The aim is to find the biaxial strain in the (110) plane at which the volume per atom of CdSe (zinc blende) reaches 28.02 Å³, to within 0.04 Å³. This is determined from calculations with r2SCAN in the unnamed code. Calculations are available only at -3, -2, -1 and 0 %.

The first run, at −2 %, gives 28.29 Å³. At this stage the result is too high. It is known that stretching a crystal usually gives it more volume, so the search moved to −3 %, which gave 28.01 Å³. This meets the target within the tolerance, so the search is complete after two runs.